Finding a crystal with a target formation energy among crystals that contain titanium

Out of 9 crystals that contain titanium, which one has a formation energy of -0.2078 eV/atom, to within 0.0400 eV/atom? I calculated the candidates one by one with PBE in the unnamed plane-wave code. Here is the mean atomic mass of every candidate, which is already available.

| candidate | structure | mean atomic mass (u) |
|---|---|---|
| HfTiSi4 | C2/m | 56 |
| La3Ti3Al2C2 | P4mm | 64 |
| Ti4CoNi2IrSi4 | Pm | 56 |
| HfTi2N3 | P2/m | 53 |
| Zr2HfTiO8 | Amm2 | 45 |
| Ti3WCN | Imm2 | 59 |
| TiNb2N3 | C2/m | 46 |
| Ti2Nb3MoN6 | Cm | 46 |
| TiZnCO | R3m | 35 |

In crystals that contain titanium, the mean atomic mass and formation energy have tended to move together in earlier results: a higher mean atomic mass mostly means a higher formation energy. That guides the search.

For the first calculation I took Ti4CoNi2IrSi4. The result is -0.8642 eV/atom. Too low, so the next choice is La3Ti3Al2C2, whose mean atomic mass is higher at 64 u. The result is -0.1866 eV/atom. So this is the one, and the search ends after two runs.